### Searching crystals that contain aluminium for a wanted formation energy

We search 14 crystals that contain aluminium for one with a formation energy of -2.3087 eV/atom, allowing 0.0900 eV/atom either way. Each candidate is calculated on its own, with PBEsol in VASP. Before we start, it helps to look at the volume per atom of each candidate. These values come from earlier calculations:

| candidate | volume per atom (Å³) |
|---|---|
| ZnAl2Te4 (I-4) | 30.0 |
| MgTiAlInN4 (P3m1) | 12.0 |
| ScAl2InAs4 (P4/mmm) | 19.9 |
| Al2CoRu (I4_1/amd) | 12.3 |
| LiAl2AgO4 (P-6m2) | 10.4 |
| NbAl2Ir (I-4m2) | 15.1 |
| AlIn5As5P (Pm) | 26.8 |
| Al2CoRu (I4/mmm) | 12.3 |
| AlGaS3 (Cc) | 21.3 |
| Al2GeSe (I-42d) | 23.6 |
| BaHfAl2O6 (P2_1/m) | 13.7 |
| AlGa2In5P8 (Pm) | 23.4 |
| AlGaAu6Cl12 (R-3m) | 22.8 |
| TiAl4W (Fdd2) | 18.3 |

Earlier results for crystals that contain aluminium show that those with a larger volume per atom mostly have a higher formation energy. We use this to guide our choice.

For AlIn5As5P, the first one we try, the formation energy is -0.2252 eV/atom. Too high. So we look for a smaller volume per atom and choose MgTiAlInN4, at 12.0 Å³. Its result is -0.8263 eV/atom. We are above the target, which points to a smaller volume per atom. The next candidate is LiAl2AgO4, with a volume per atom of 10.4 Å³, and it gives -2.3353 eV/atom. That is the crystal we wanted. The search ends here.